## Workflow record: density of ScInN2 (P3m1) controlled by biaxial strain in the (0001) plane

For ScInN2 (P3m1), the biaxial strain in the (0001) plane was sought at which the density equalled 5.286 g/cm³ to within 0.006 g/cm³. The runs used PET-OMat-S+D3(BJ) in UPET 0.3.1. The set of settings at which runs could be made was restricted to -1.5, -0.75, 0, +0.75 and +1.5 %.

Starting at +1.5 %, the calculated value was 5.177 g/cm³. At this point the result was too low. It is known that stretching a crystal usually lowers its density. The search therefore moved to 0 %, which gave 5.218 g/cm³. The direction was right but the distance too short, so −0.75 % was tried next and gave 5.252 g/cm³. Following a straight line through the last two points, the target was expected at about −1.50 %. The next run, at −1.5 %, gave 5.287 g/cm³. The target was reached at −1.5 %, with 5.287 g/cm³, after four runs.